Problem: at which strain along [100] under uniaxial stress does the mean nearest-neighbour distance of Ag4SbAs (P4mm) reach 2.7834 Å, to within 0.0007 Å? This is answered by calculations with PBE in VASP. Calculations can only be run at the following settings: -3, -1.5, 0, +1.5 and +3 %.

Starting at +1.5 %, the calculation gives 2.7730 Å. The result is too low. To find the direction a second run is needed: at +3 % it gives 2.7686 Å.

A straight line through the two latest results meets the target near -2.0 %, so the next run is at -1.5 %: 2.7799 Å. A linear estimate from the last two runs puts the target near -2.9 %. We take the closest setting, -3 %, and obtain 2.7829 Å. That lies within the tolerance, and the search is complete after four runs.